This search looked for the biaxial strain in the (100) plane at which NiPd2PtSi4 (Pm) had a volume per atom of 14.41 Å³, within 0.02 Å³. All runs used PET-OMat-S in UPET. The available settings were 0, +0.8, +1.6 and +2.4 %, and no runs were made at other values.

We started at +2.4 %, which gave 14.76 Å³. Because stretching a crystal usually gives it more volume, a value that was too high pointed towards +0.8 %. The run at +0.8 % gave 14.53 Å³. A straight line through the last two runs reached the target at about -0.03 %. The nearest available setting was 0 %, which gave 14.42 Å³. This was within the tolerance, and the search ended there.